Among 12 crystals of space group Cm, I looked for a transverse speed of sound of 1.50 km/s to within 0.10 km/s, calculating one candidate at a time with PBEsol in the unnamed code. Earlier calculations already give the volume per atom of each candidate, and I have collected them in the table below.

```json
[
  {"candidate": "Al5Ga3As4P4", "volume per atom (Å³)": 22.00},
  {"candidate": "Ga3In3SbAs5", "volume per atom (Å³)": 26.36},
  {"candidate": "Ga4AsP3", "volume per atom (Å³)": 20.71},
  {"candidate": "Sc2AlIn2N5", "volume per atom (Å³)": 11.18},
  {"candidate": "Mg2ZrTi3O10", "volume per atom (Å³)": 11.82},
  {"candidate": "NaYSeS", "volume per atom (Å³)": 23.50},
  {"candidate": "HgCdSe2", "volume per atom (Å³)": 28.49},
  {"candidate": "B2PN", "volume per atom (Å³)": 8.53},
  {"candidate": "LuYO3", "volume per atom (Å³)": 13.13},
  {"candidate": "WSnO5", "volume per atom (Å³)": 12.74},
  {"candidate": "Cs2LiGaHF5", "volume per atom (Å³)": 16.74},
  {"candidate": "ZrHf3Si8", "volume per atom (Å³)": 15.98}
]
```

In earlier results for crystals of space group Cm, a larger volume per atom is mostly paired with a lower transverse speed of sound. I used that pattern to decide which candidate to try.

First up is B2PN, with a transverse speed of sound of 8.22 km/s. Since the value is too high, I chose HgCdSe2, with a volume per atom of 28.49 Å³, which is larger. The result is 1.46 km/s. At 1.46 km/s, HgCdSe2 hits the target. I needed two runs to get there.